## Finding the biaxial strain in the (10-10) plane that gives K2PdC2 (P-3m1) the volume per atom we want

The question here is simple: which biaxial strain in the (10-10) plane gives K2PdC2 (P-3m1) a volume per atom of 23.015 Å³, to within 0.020 Å³? We answer it step by step with PBEsol calculations in VASP. You cannot pick any setting you like, though. A run can be carried out at -2.25, -1.5, -0.75 and 0 % only.

A first run at 0 % returns 23.468 Å³. So far the value is too high. Since stretching a crystal usually gives it more volume, the next setting to try is -1.5 %, which gives 23.096 Å³. We are getting closer, but not yet there. Going further, to -2.25 %, gives 23.017 Å³. The result is close enough to the target value of 23.015 Å³, so no further runs are needed.